Finding the right biaxial strain in the (110) plane for a target band gap in Cs2SnPbBr6 (P4/mmm)

Using PBE in VASP 6.6.1, I looked for the biaxial strain in the (110) plane at which the band gap of Cs2SnPbBr6 (P4/mmm) equals 1.090 eV to within 0.010 eV. Only the following settings could be computed: -2.4, -1.2, 0, +1.2 and +2.4 %.

I began with +1.2 %, which gives 1.131 eV. The result is too high, and I do not yet know which way to turn. At 0 %, I get 1.096 eV. Since this is within the tolerance, there was no need for another run.